**Finding the pressure that gives GaIn6SbAs6 (R3m) a chosen lattice parameter a**

The question here is at which pressure the lattice parameter a of GaIn6SbAs6 (R3m) reaches 4.2973 Å, to within 0.0020 Å. We answer it with PBEsol calculations in VASP 6.6.1. The calculations can only be run at the following settings: 0, 0.5, 1 and 1.5 GPa.

We begin at 0 GPa and obtain 4.3114 Å. The result so far is too high. Since pressure usually shortens the lattice parameters, the next setting should lie on the side that corrects this, so we ran 0.5 GPa, which gave 4.2986 Å. That is close enough to the target of 4.2973 Å, and no further runs were needed. In total the search took two runs.